Using PBEsol in the unnamed plane-wave code, we search for the strain along [010] under uniaxial stress that brings the mean nearest-neighbour distance of Si2GeN4 (P2_1/m) to 1.752 Å, accepting any result within 0.001 Å. The calculations can be done at -2, -1, 0, +1 and +2 % and at no other settings.

A first run at 0 % yields 1.748 Å. Our current value was too low. Physics helps here: stretching a crystal usually moves its atoms apart. That fixes the side of the next setting, +1 %, and the run there gave 1.750 Å. The last two runs define a straight line that crosses the target at about +2.0 %. At +2 %, the closest setting we can use, the result is 1.752 Å. The value is within the tolerance, and we stopped the search at this point, after three runs in total.